The task is to find the pressure that brings the density of CdAg (CsCl type) to 10.39 g/cm³ within 0.03 g/cm³. I use WC in GPAW for each run. The settings available to me are 0, 1.5, 3 and 6 GPa, and nothing in between.

A first run at 1.5 GPa yields 10.25 g/cm³. So far the value is too low. From physics, pressure raises the density. I therefore continue with 6 GPa, and the result is 10.65 g/cm³. A straight line through the last two runs reaches the target at about 3.1 GPa. The nearest available setting is 3 GPa, which gives 10.39 g/cm³. I am now within the tolerance of the target and stop after three runs.